We have 12 crystals that contain antimony, and we want to find one with a minimum optical phonon frequency of 39.20 cm⁻¹, within 2.00 cm⁻¹. The minimum optical phonon frequency is calculated with LDA in CP2K, one candidate at a time. We already know the mean atomic mass of every candidate. It is shown in the table below.

```
candidate,structure,mean atomic mass (u)
InSbTe2S,R3m,104.77
Bi2Sb2Te5Se,Pm,137.85
InAgSb2,P-6m2,116.55
Al3SbAs2,P3m1,58.76
BiSbTe3,R3m,142.71
SbAs3,Pm,86.63
Bi3Sb,Pm,187.17
MoSb,WC type,108.86
AlGa2InSb4,Pm,96.04
Al2SbP,R3m,51.67
Sb2TeSe2,R-3m,105.81
AgSbI4,P3m1,122.87
```

Earlier results for crystals that contain antimony show that those with a higher mean atomic mass mostly have a lower minimum optical phonon frequency. We can use this to guide our choice among the candidates. We start with InSbTe2S, whose minimum optical phonon frequency comes out as 53.40 cm⁻¹. Since the value exceeds the target, the next candidate should have a higher mean atomic mass. The calculation for InAgSb2, whose mean atomic mass is 116.55 u, gives 38.14 cm⁻¹. This lies close enough to 39.20 cm⁻¹, so the search ends with this crystal after two runs.